Worked exercise: from a list of 9 crystals of space group R-3m, identify one with an effective hole mass of 0.926 mₑ, give or take 0.070 mₑ. The calculations use PBE in VASP 6.6.1 and are done one by one.

From earlier calculations, the minimum direct gap of each candidate is already known, as listed below.

| candidate | minimum direct gap (eV) |
|---|---|
| KAsO2 | 1.732 |
| Zr3Ge3N8 | 1.513 |
| Mg6HgS7 | 1.316 |
| ScGa6InN8 | 0.887 |
| Y2ScInN4 | 1.508 |
| Mn2PBr | 0.938 |
| RbBiS2 | 1.739 |
| NaLi7O4 | 2.507 |
| RbNbN2 | 1.258 |

We are guided by earlier results for crystals of space group R-3m: within this group, a larger minimum direct gap mostly goes with a larger effective hole mass. The search opens with NaLi7O4, which gives 3.247 mₑ. Too high, so a smaller minimum direct gap is wanted. We take Mg6HgS7 (1.316 eV), which yields 0.864 mₑ. With this result we have found the crystal sought, and the search ends.